# Target volume per atom among crystals that contain beryllium

We look among 14 crystals that contain beryllium for a volume per atom of 8.76 Å³ within 0.80 Å³, calculating one candidate after another with PBE in VASP. The mean atomic mass, already known, is listed for each candidate:

```
candidate,mean atomic mass (u)
Be4Te (Im-3m),33
BeAlS3 (P4mm),26
Zn2BeTe3 (P4/mmm),87
Be2SeO4 (I-42m),23
Be2BiSb3 (P6/mmm),99
BeS (P4_2/ncm),21
BaBe5H10 (P1),12
BeGe6F3 (Im-3m),50
LiBe4 (Im-3m),9
BeRe2O3 (P6/mmm),72
NaBe (Fd-3m),16
Be2Se (CdI2 type),32
BeTe6Br (Fm-3m),107
BeS (Pbam),21
```

Earlier results for crystals that contain beryllium show that those with a higher mean atomic mass mostly have a larger volume per atom. This guides the choice.

The first candidate is BeGe6F3, with a volume per atom of 30.71 Å³. Above the target, so a lower mean atomic mass is needed: BaBe5H10, at 12 u, gives 9.27 Å³. This matches 8.76 Å³ within the tolerance, so this crystal is the one looked for.